**Search for a target volume per atom among crystals that contain osmium**

The aim is to find which of 13 crystals that contain osmium has a volume per atom of 14.238 Å³, within 0.600 Å³. The volume per atom is calculated for one candidate at a time with PET-OMat-S in UPET. Each candidate is listed below with its known mean atomic mass.

```
candidate    structure  mean atomic mass (u)
OsSbS           P2_1/c                   115
LaOs2Si2        I4/mmm                   115
Lu3ScOs8          P3m1                   174
Fe3OsB4             Pm                    50
CrOsW2O12         Imm2                    50
TiOsP            P-62m                    90
Ti4Mn2BeOs      P4/mmm                    63
Pt2Os             Immm                   193
Ti8Mn4Be3Os      Pm-3m                    51
ScOs2         P6_3/mmc                   142
RbOs2S6          Fd-3m                    73
Ni3OsB4             Pm                    51
Y4MgScOs2         R-3m                   101
```

Among crystals that contain osmium, a higher mean atomic mass has mostly gone together with a larger volume per atom in earlier results, and the choice was made accordingly.

1. The first calculation is for Ti8Mn4Be3Os and gives 13.329 Å³.
2. The value is under the target. Next is Ti4Mn2BeOs, whose mean atomic mass is higher, at 63 u. The result is 13.617 Å³.
3. A straight line through the last two results puts the target at a mean atomic mass of about 89 u. Of the crystals left, TiOsP comes nearest, at 90 u, and gives 14.057 Å³.

Since the result agrees with 14.238 Å³, this crystal is the one that was looked for.